Screening films with (11-20) faces for a given electron affinity

This section looks for a crystal among 11 films with (11-20) faces whose electron affinity is 4.5 eV, give or take 0.1 eV. Candidates are calculated one by one with r2SCAN in the unnamed plane-wave code. The crystal structures had been relaxed beforehand with PBEsol. Earlier calculations give the band gap of each candidate, as listed below.

```
candidate           crystal structure             film  band gap (eV)
ZnGeO3(11-20)                     R-3            5.0 Å            2.6
AlInAs2(11-20)                    R3m            8.3 Å            1.5
MgZn2CdS4(11-20)                 P3m1            5.9 Å            3.0
GeSn(11-20)                      P3m1  6.5 Å, H-capped            1.1
YAlO3(11-20)                     R-3c           10.5 Å            4.8
Zn2Cd2TeS3(11-20)                P3m1            8.1 Å            2.0
ScGaO3(11-20)                     R3c           10.3 Å            3.8
Al3Ga2SbAs4(11-20)                R3m            6.1 Å            0.4
AlB2AsP2(11-20)                  P3m1            6.7 Å            0.5
Zn3Hg2S5(11-20)                   R3m            7.8 Å            1.8
Zn4Se3S(11-20)                    R3m            3.9 Å            3.0
```

The choice is guided by earlier results for films with (11-20) faces: those whose band gap is larger mostly have an electron affinity that is smaller. Our first calculation, for Al3Ga2SbAs4(11-20), yields 4.9 eV. Since the result is above the target, the next candidate should have a larger band gap. We pick GeSn(11-20) (1.1 eV), which gives 3.7 eV. The last two results, joined by a straight line, suggest a band gap of about 0.6 eV. The closest remaining match is AlB2AsP2(11-20), with 0.5 eV, giving 4.7 eV. No untried candidate has a band gap between 0.5 eV and 1.1 eV, which is where the results so far and the search rule place the wanted crystal. The search therefore ends here without a hit, with AlB2AsP2(11-20) closest at 4.7 eV.